**Searching crystals that contain gallium for a target effective electron mass**

The aim is to find, among 9 crystals that contain gallium, one with an effective electron mass of 0.505 mₑ, within 0.020 mₑ. Candidates are calculated one by one with PBEsol in VASP 6.6.1.

The table lists the minimum direct gap for each candidate, taken from earlier calculations.

\begin{tabular}{lrr}
\hline
candidate & structure & minimum direct gap (eV) \\
\hline
ScAl2Ga3N6 & P-4m2 & 2.48 \\
Y2GaInO6 & P-6m2 & 2.61 \\
LuGa2BiO6 & P4/mmm & 2.39 \\
ScGaO3 & R3c & 3.93 \\
ScGa2In3P6 & Cm & 0.95 \\
Ga5In3N8 & Pm & 0.76 \\
Sc2Ga2InN5 & Immm & 1.51 \\
AlGaInAs3 & Cm & 0.52 \\
GaF3 & R-3c & 4.99 \\
\hline
\end{tabular}

Among crystals that contain gallium, earlier results link a larger minimum direct gap to a larger effective electron mass in most cases. The search uses this.

The first candidate is LuGa2BiO6, with an effective electron mass of 0.320 mₑ.

Too low, so the search moves to a larger minimum direct gap and takes ScGaO3 (3.93 eV), which yields 0.481 mₑ.

Since the result lies below the target, GaF3 comes next, with a larger minimum direct gap of 4.99 eV. Its value is 0.497 mₑ.

That matches the target of 0.505 mₑ, so this is the crystal sought. The search ends after three runs.